### Finding the share of Zn replaced by Cd that gives MgZn3O4 (Pm) a chosen lattice parameter c

This section looks for the share of Zn replaced by Cd that gives MgZn3O4 (Pm) a lattice parameter c of 11.127 Å, allowing a tolerance of 0.050 Å. The calculations were carried out with WC in SIESTA 5.4.2. In practice, runs were possible at the following settings and no others: 0, 16.7, 50, 83.3 and 100 %.

I started at 0 %, which gives 10.710 Å. The first run used the setting at one end of the available range, and the value it gave was too low. This meant that only the settings on one side of it were left to try, so the next run used 16.7 %, which gave 10.880 Å.

The last two runs, joined by a straight line, point to about 41 %. At 50 %, the closest setting to that, the value is 11.159 Å. This lies close enough to the target of 11.127 Å, and the search was therefore stopped after three runs.